We seek, among 13 crystals that contain tin, a crystal with an elastic constant C11 of 210.25 GPa to within 9.00 GPa. Each candidate is calculated in turn with MACE-MPA-0, using MACE. Earlier calculations provide the volume per atom for every candidate, as collected below.

| candidate | structure | volume per atom (Å³) |
|---|---|---|
| ZrSiGeSnO8 | I-4 | 10.58 |
| SnPbSeS | R3m | 27.61 |
| Zr2NiPtSn2 | R3m | 20.60 |
| LiMgPtSn | F-43m | 17.08 |
| Sn3N4 | P31c | 17.28 |
| GeSnO4 | I-4m2 | 12.62 |
| Hf2Ge3SnO9 | P3m1 | 14.42 |
| Ba2SrSn3O9 | P-3m1 | 14.39 |
| TbSnAs | P-6m2 | 24.74 |
| TiSnO3 | cubic perovskite | 12.27 |
| In2Ni3Sn | P6/mmm | 17.48 |
| ZrHfGeSnO8 | I-4 | 11.28 |
| ZnAl2SnO6 | P-6m2 | 11.65 |

Earlier results for crystals that contain tin show that those with a larger volume per atom mostly have a lower elastic constant C11. This guides the choice among the candidates.

For the first candidate, GeSnO4, the elastic constant C11 is found to be 268.33 GPa. The value is above the target, and the next candidate is therefore LiMgPtSn, whose volume per atom of 17.08 Å³ is larger. Its result is 102.94 GPa. Taking the last two results as lying on a straight line, one expects the target near a volume per atom of 14.19 Å³. We therefore calculate Ba2SrSn3O9, whose volume per atom of 14.39 Å³ is the closest left, and obtain 245.89 GPa. A straight line through the last two results puts the target at a volume per atom of about 15.06 Å³. Of the candidates left, Hf2Ge3SnO9 comes nearest, with 14.42 Å³, and it gives 215.73 GPa. This meets the target 210.25 GPa within the tolerance, and the search among the crystals concludes after four runs.